The search covers 13 crystals that contain tungsten and looks for a maximum zone-centre phonon frequency without LO shift of 356 cm⁻¹ ± 30 cm⁻¹. Each candidate gets its own PET-OMAD-S calculation in UPET. From earlier calculations, the candidates have the following volumes per atom:

```
candidate	structure	volume per atom (Å³)
TaW3Si8	Cmmm	13.615
TiTa2W2C5	C2/m	10.463
Ti3WSi4	Pm	14.241
TiAl2W5	P-4m2	15.227
HfTiW2O8	Cmm2	11.322
TaW2Mo	Pmmm	16.003
VW3CN3	Cm	10.918
WO3	P4/nmm	13.912
ZrTiWSi6	P2	14.361
Nb3W	R-3m	16.990
TaW2Si3	Cm	14.667
Li2WGeO6	R-3	9.539
TaWCN	Cm	10.516
```

Earlier results for crystals that contain tungsten show a trend: as the volume per atom grows, the maximum zone-centre phonon frequency without LO shift mostly falls. This trend steers the choice of the next candidate.

We start with TaW2Si3. Its maximum zone-centre phonon frequency without LO shift comes out as 457 cm⁻¹. The value is too high. Next comes TiAl2W5, with a larger volume per atom of 15.227 Å³, and it gives 344 cm⁻¹. The value falls within the tolerance, which makes this the crystal the search looks for.